Among 10 films with (010) faces, we seek one whose ionisation energy is 5.975 eV, within 0.200 eV. Calculations with PBEsol in GPAW check the candidates one at a time. The band gap of every candidate is already known from earlier calculations. Here they are.

```json
[
  {"candidate": "Sr2ZnWO6(010)", "crystal structure": "P2_1/c", "film": "11.2 Å", "band gap (eV)": 2.2},
  {"candidate": "AlGa2As3(010)", "crystal structure": "Cmc2_1", "film": "6.9 Å", "band gap (eV)": 1.2},
  {"candidate": "Al2In3SbP4(010)", "crystal structure": "Cm", "film": "8.2 Å", "band gap (eV)": 1.2},
  {"candidate": "SiGeO4(010)", "crystal structure": "Pc", "film": "14.1 Å", "band gap (eV)": 3.0},
  {"candidate": "MnSbS2Br(010)", "crystal structure": "C2/m", "film": "7.6 Å", "band gap (eV)": 0.7},
  {"candidate": "ZnCd3Se2S2(010)", "crystal structure": "Cm", "film": "4.1 Å", "band gap (eV)": 2.4},
  {"candidate": "BaSeS(010)", "crystal structure": "Cc", "film": "7.2 Å", "band gap (eV)": 1.1},
  {"candidate": "Si2Ge3C(010)", "crystal structure": "Cm", "film": "3.6 Å", "band gap (eV)": 0.7},
  {"candidate": "Sc2AlIn3N6(010)", "crystal structure": "C2/m", "film": "14.4 Å", "band gap (eV)": 0.4},
  {"candidate": "TiO2(010)", "crystal structure": "Pbca", "film": "4.6 Å", "band gap (eV)": 3.4}
]
```

The choice follows a trend seen in earlier results for films with (010) faces. In these crystals, the ionisation energy mostly rises with the band gap. A larger band gap usually means a higher ionisation energy.

First up is BaSeS(010), with an ionisation energy of 3.729 eV. That is too low. So the next crystal should have a larger band gap. We pick ZnCd3Se2S2(010), with 2.4 eV. It gives 6.047 eV. That does it. ZnCd3Se2S2(010) gives 6.047 eV, within range of 5.975 eV.